**A crystal with the wanted formation energy among crystals of four elements**

Question: which of 12 crystals of four elements has a formation energy of −2.313 eV/atom, within 0.100 eV/atom? The formation energy is calculated for one candidate at a time, with SevenNet-l3i5 in SevenNet. Known mean nearest-neighbour distance values for the candidates, from earlier calculations:

| candidate | mean nearest-neighbour distance (Å) |
|---|---|
| LaLu2YO6 (Pm) | 2.2424 |
| Ba2ScNbO6 (Fm-3m) | 2.2254 |
| Sr2TiPbO6 (Amm2) | 2.0770 |
| Zn4HgTeSe4 (Imm2) | 2.5379 |
| Mn2ZnCdTe4 (R3m) | 2.7312 |
| KLaZr2O6 (Fm-3m) | 2.2661 |
| ScTaFeRu (P4mm) | 2.6714 |
| AlGa4SbAs4 (Cm) | 2.5058 |
| InCoAu2Bi (P3m1) | 2.7635 |
| Zr2GePbO6 (P4/mmm) | 2.2468 |
| LiTi2BiO6 (R3) | 1.9486 |
| Hf2NiPt5Si8 (Pm) | 2.4607 |

Choice of candidate uses a trend from earlier results: among crystals of four elements, those with a larger mean nearest-neighbour distance mostly have a higher formation energy. Starting with LiTi2BiO6, the formation energy comes out at −2.436 eV/atom. The result lies below the target. The next candidate therefore has a larger mean nearest-neighbour distance: Sr2TiPbO6, at 2.0770 Å, which gives −2.370 eV/atom. Match found. The search ends with this crystal.